I looked for the biaxial strain in the (0001) plane at which the volume per atom of La4HfTi3O14 (R-3m) hits 12.780 Å³ (tolerance 0.040 Å³), using PET-MAD-S 1.6+D3(BJ) in UPET 0.3.1. Runs are only available at -3.6, -2.4, -1.2 and 0 %.

Starting at 0 %: 13.071 Å³. So far the result is too high. Because stretching a crystal usually gives it more volume, the setting moves to -2.4 %, which gives 12.711 Å³. -2.4 % and 0 % bracket the target, so -1.2 % is next. It gives 12.892 Å³. Neither -2.4 % nor -1.2 % gets within the tolerance of the target, although 12.780 Å³ lies between their results and no setting exists between them. -2.4 % is closest with 12.711 Å³, and interpolating between the two gives about -1.9 %.